**Tuning the band gap of MgSiN2 (Pna2_1) by share of Mg replaced by Zn**

This search aimed to find the share of Mg replaced by Zn that brings the band gap of MgSiN2 (Pna2_1) to 4.04 eV, within 0.03 eV. All runs used PBEsol in VASP 6.6.1. Only the settings 0, 25, 50, 75 and 100 % were available for the runs.

A first run was made at 50 % and gave 3.50 eV. Too low. With only one point the direction was unclear, so we ran a second calculation at 0 %, which gave 4.05 eV. The value was within the tolerance, so we stopped after two runs.